We search 11 crystals that contain barium for one with a maximum zone-centre phonon frequency without LO shift of 354 cm⁻¹ (to within 20 cm⁻¹), calculating candidates one by one with PBEsol in the unnamed plane-wave code.

We start from the mean nearest-neighbour distance of the candidates, as found in earlier calculations.

\begin{tabular}{lrr}
\hline
candidate & structure & mean nearest-neighbour distance (Å) \\
\hline
BaSi2 & CdI2 type & 2.70 \\
Ba4Zr3SnO12 & P4/mmm & 2.25 \\
BaTiO3 & P4mm & 2.08 \\
BaMg3Nb2Al2O12 & I4mm & 1.94 \\
BaAlSiH & P3m1 & 2.14 \\
BaBiIO2 & Cmcm & 2.57 \\
BaWS4 & I4\_1/a & 2.36 \\
Ba2MnCu2Se2O2 & I4/mmm & 2.39 \\
BaHfAs2 & R-3m & 2.85 \\
BaInIO2 & Cmcm & 2.43 \\
BaAl4 & I4/mmm & 2.83 \\
\hline
\end{tabular}

Earlier results for crystals that contain barium show that those with a larger mean nearest-neighbour distance mostly have a lower maximum zone-centre phonon frequency without LO shift, which guides our choice among them.

BaHfAs2 comes first, and its maximum zone-centre phonon frequency without LO shift is 195 cm⁻¹. The result is below the target. Next is BaSi2, with a smaller mean nearest-neighbour distance of 2.70 Å, giving 418 cm⁻¹. Drawing a straight line through the latest two results gives a mean nearest-neighbour distance of about 2.74 Å. We calculate BaAl4 (2.83 Å) and obtain 343 cm⁻¹. That matches the target of 354 cm⁻¹, so this is the crystal sought.